For NaLiNb2O6 (R3), the biaxial strain in the (0001) plane is to be found at which the volume per atom equals 11.667 Å³ within 0.030 Å³. Runs are made with PBEsol in VASP 6.6.1. No settings other than -2, -1, 0, +1 and +2 % are available for runs.

Starting at 0 %, the calculation yields 11.339 Å³. Because stretching a crystal usually gives it more volume, a value that is too low indicates on which side the search should continue. Accordingly, +2 % is tried next, and 11.671 Å³ is obtained. With this result inside the tolerance, the search is complete after two runs.